At which strain along [001] under uniaxial stress does the volume per atom of Ni3Sn2Sb2 (C2/m) come to 17.912 Å³, within 0.020 Å³? We answer this with r2SCAN calculations in the unnamed code. Calculations are only available at the following settings: -3, -1.5, 0, +1.5 and +3 %.

At +1.5 %, the first run gives 18.204 Å³.

So far the result is too high. We know that stretching a crystal usually gives it more volume, and that points the search toward 0 %. The run with 0 % gave 18.111 Å³.

Following a straight line through the last two runs, the target falls at about −3.2 %. So the next run is at −3 %, the nearest available setting, giving 17.923 Å³.

That falls within the tolerance, which finishes the search after three runs.

All of the runs mentioned above are gathered in the following table, in the order they were made.

```
strain (%)	volume per atom (Å³)
1.5	18.204
0	18.111
-3	17.923
```